## LiGaS2 (P3m1): band gap against thickness of a film with (11-20) faces

The task is to find the thickness of a film with (11-20) faces for which the band gap of LiGaS2 (P3m1) equals 1.30 eV, allowing 0.09 eV. Runs are done with PBEsol in Quantum ESPRESSO 7.5. The available settings are 3.8, 7.6, 11.4 and 15.2 Å. No runs are possible between or beyond them.

Starting at 3.8 Å gives 3.15 eV. An end setting was used first and its value is too high. Only one side is left to search, and 11.4 Å comes next, with 1.58 eV. Not there yet, though the trend is right. The run at 15.2 Å gives 1.35 eV. Inside the tolerance, so search finished. Total: three runs.